We want to find the biaxial strain in the (001) plane that brings the density of AlCu2BS4 (I-4) to 3.69 g/cm³, with a tolerance of 0.01 g/cm³, using HISS calculations in the unnamed code. We are restricted to the settings -0.8, 0, +0.8 and +1.6 %, and no other runs can be performed.

A first calculation at -0.8 % yields 3.78 g/cm³.

So far the value is too high. Since stretching a crystal usually lowers its density, the next setting should lie on the side that corrects this, and we therefore try +0.8 %, which gives 3.72 g/cm³.

Drawing a straight line through the last two results, we expect the target near +1.60 %. We therefore run at +1.6 %, the closest setting available, and obtain 3.69 g/cm³.

The result lies within the tolerance, and the search for 3.69 g/cm³ is complete after three runs.